At which pressure does the lattice parameter a of AlInSbP (Pmm2) come to 5.229 Å, within a tolerance of 0.002 Å? Calculations with PBEsol, carried out in VASP, are used to answer this. Runs were possible at 0, 0.5, 1, 1.5 and 2 GPa only, and the discussion below is confined to these settings.

Beginning at 0 GPa, the first run returns 5.238 Å.
At 0.5 GPa, the calculation gives 5.230 Å. This setting was selected because the preceding value was too high and because pressure usually shortens the lattice parameters.
This is sufficiently close to the target value of 5.229 Å, and the search ends here.